Among 10 crystals of 5 elements, I looked for one with a density of 5.6 g/cm³, give or take 0.1 g/cm³. Each candidate was calculated separately with PBE+D3 in CP2K 2026.2.

Here are the candidates with their known mean atomic mass:

| candidate | mean atomic mass (u) |
|---|---|
| LiAgSnSbAs (Pmm2) | 86.0 |
| Bi4Sb4Te3Se3S6 (Pm) | 106.8 |
| Cs2GeSnBr4Cl2 (Pmmm) | 84.8 |
| SrLiAl2InP4 (P-42m) | 43.0 |
| AlGaIn2As3P (Pmm2) | 72.8 |
| BaSrLi2B6S12 (P1) | 31.3 |
| Li2H4BrClO2 (P2_1/m) | 16.5 |
| Li2Ag2Sn2Sb3As (Fmm2) | 90.7 |
| Ba3Zn3As2TeO14 (P321) | 48.2 |
| Al3InSb2AsP (Cm) | 68.1 |

What helps here is that, in earlier results for crystals of 5 elements, a higher mean atomic mass has mostly come with a higher density. So the mean atomic mass can guide which one to check.

First up: BaSrLi2B6S12, with a density of 2.4 g/cm³.

That's too low, so next is a crystal with a higher mean atomic mass: Li2Ag2Sn2Sb3As, at 90.7 u. It gives 5.7 g/cm³.

This one meets the target of 5.6 g/cm³, so the search ends here after two runs.